Goal: find the pressure at which RbGeI3 (cubic perovskite) has a density of 4.14 g/cm³, within 0.02 g/cm³. We use CHGNet 0.3.0 calculations in the chgnet package. Values are available at 0, 0.5, 1, 1.5 and 2 GPa. Other settings have no entries.

First run: at 1.5 GPa, 4.46 g/cm³. So far the result is too high. We know that pressure raises the density. This points to 0.5 GPa, which gives 4.27 g/cm³.

By a straight line through the last two points, the target lies at about -0.18 GPa. Nearest setting: 0 GPa. Result: 4.15 g/cm³. This matches the target of 4.14 g/cm³ within the tolerance. The search stops after three runs.

Below is the full list of runs, in the order they were made.

```
pressure (GPa)  density (g/cm³)
1.5                        4.46
0.5                        4.27
0                          4.15
```